The question was which of 10 crystals that contain molybdenum had a Fermi velocity of 6.493 ×10⁵ m/s, within 0.100 ×10⁵ m/s. It was answered by LDA calculations in PySCF, one candidate after another. All crystal structures came from an earlier relaxation with r2SCAN.

The following table lists the mean atomic mass of each candidate, which was known before any calculation.

```
candidate         mean atomic mass (u)
WMo2 (CdI2 type)                   125
MoB2 (P6/mmm)                       39
WMo (CsCl type)                    140
Pt2WMo (Pmm2)                      167
AlPt2Mo (Pmm2)                     128
TaPt2Mo (Pmm2)                     167
Ru2WMo (P4/mmm)                    120
NbPt2Mo (Pmm2)                     145
Rh2WMo (P4/mmm)                    121
Pt2WMo (P4/mmm)                    167
```

Among crystals that contain molybdenum, a higher mean atomic mass mostly went with a lower Fermi velocity in earlier results, and the search made use of this.

First, Ru2WMo was calculated, giving 5.322 ×10⁵ m/s.

To raise the value, a lower mean atomic mass was needed. MoB2, with a mean atomic mass of 39 u, came next and gave 6.489 ×10⁵ m/s.

The value was within the tolerance, so this crystal was taken as the result of the search.